Among 11 crystals of two elements, one is sought whose mean nearest-neighbour distance is 2.377 Å, within 0.040 Å. Each candidate is calculated in turn, using PBE in VASP.

The table below lists the mean atomic mass of each candidate. These values are already known.

```
candidate            mean atomic mass (u)
Cu2Ir (I4/mmm)                        106
Rb5Au3 (P3m1)                         127
ZnGa (Fmm2)                            68
Al4Sn (R-3m)                           45
Si5Ge (I-4m2)                          36
ZrTa2 (cubic Laves)                   151
RuAs4 (P2_1/c)                         80
Cu3Pd5 (I4/mmm)                        90
PbBi (P4/mmm)                         208
TaNi2 (I4/mmm)                         99
HoAs (rock salt)                      120
```

For crystals of two elements, a higher mean atomic mass mostly goes with a larger mean nearest-neighbour distance. The search uses this as a guide.

First, ZrTa2 is calculated. The result is 2.946 Å. This lies above the target. A crystal with a lower mean atomic mass is tried next: RuAs4, at 80 u. The result is 2.455 Å. A straight line through the last two results puts the target at a mean atomic mass of about 69 u. Of the candidates left, ZnGa comes nearest, at 68 u. It gives 2.481 Å. The value for ZnGa does not follow the rule of thumb. It moved away from the target. Other factors besides the mean atomic mass matter. The search continues. A value above the target calls for a crystal with a lower mean atomic mass. The choice falls on Al4Sn (45 u), which yields 2.864 Å. For Al4Sn, the value moved away from the target, against the rule. The mean atomic mass alone does not decide the result. The search continues. A crystal with a lower mean atomic mass was required, since the result was too high. For Si5Ge, with 36 u, the calculation yielded 2.379 Å. This crystal is the one sought. The search took five runs.